# Finding the biaxial strain in the (0001) plane that gives WSeS (P-6m2) a set mean nearest-neighbour distance

Target: a mean nearest-neighbour distance of 2.4563 Å for WSeS (P-6m2), within 0.0008 Å. Calculations with GFN1-xTB in tblite search over biaxial strain in the (0001) plane. The search is limited to runs at -3, -2, -1 and 0 %.

At -3 %, the result is 2.4506 Å. It is known that stretching a crystal usually moves its atoms apart. With the current value too low, the next setting is -1 %, giving 2.4615 Å.

A linear estimate from the last two runs puts the target near -2.0 %. The closest setting, -2 %, yields 2.4558 Å. That meets the target: at -2 %, the result is 2.4558 Å, against 2.4563 Å, after three runs.